Finding a crystal with a chosen minimum direct gap among crystals that contain tin

Target: minimum direct gap of 1.831 eV ± 0.100 eV among 12 crystals that contain tin. Candidates are calculated one by one with LAK in VASP 6.6.1. All geometries come from a prior relaxation with r2SCAN.

Each candidate's mean atomic mass is known in advance, as follows:

```
candidate      structure  mean atomic mass (u)
Sr2TiSnO6         P4/mmm                  43.8
Zn3Sn2O5            Imm2                  51.4
GeSnO4             P-6m2                  42.6
SiGe4Sn            I-4m2                  72.9
TiCd2SnO6             R3                  48.7
Si7SnC8              R3m                  25.7
SiGe10Sn              Pm                  72.8
SiGe2SnO8           Cmmm                  35.0
LaNbSn2O6            R-3                  56.5
HfSi2SnO8             P2                  40.1
SiGe2Sn               Pm                  73.0
Cs2SnPbBr2Cl4     I4/mmm                  89.3
```

For crystals that contain tin, earlier results link mean atomic mass and minimum direct gap: where the mean atomic mass is higher, the minimum direct gap is mostly smaller. This sets the order of the search.

The first candidate is Sr2TiSnO6. Its minimum direct gap comes out as 3.589 eV. Above target. Next is SiGe10Sn, with a higher mean atomic mass of 72.8 u: 0.457 eV. Drawing a straight line through the last two results gives about 60.1 u for the mean atomic mass. Of those left, LaNbSn2O6 (56.5 u) is nearest: 2.843 eV. After three runs, no crystal was found. The search rule and the results point to a mean atomic mass from 56.5 u to 72.8 u. No remaining candidate lies in that window. Closest so far: LaNbSn2O6, with 2.843 eV.